The question addressed here is at which strain along [100] under uniaxial stress the band gap of BaPbO2 (Pma2) reaches 1.69 eV, within 0.01 eV, and calculations with VASP at the rev-vdW-DF2 level are used to answer it. Because runs can be performed only at 0, +1, +2 and +3 %, the discussion that follows is confined to these settings.

At 0 %, the initial calculation yields 1.75 eV. A value that is too high at the very end of the range leaves only the settings on one side to be tried, and the search accordingly moved to +2 %, where the result was 1.64 eV.

Drawing a straight line through the last two points suggests roughly +1.1 %, so the run is made at the nearest setting, +1 %, which yields 1.69 eV. This value is within the tolerance of the target, so no further runs were needed, and the search was complete after three runs.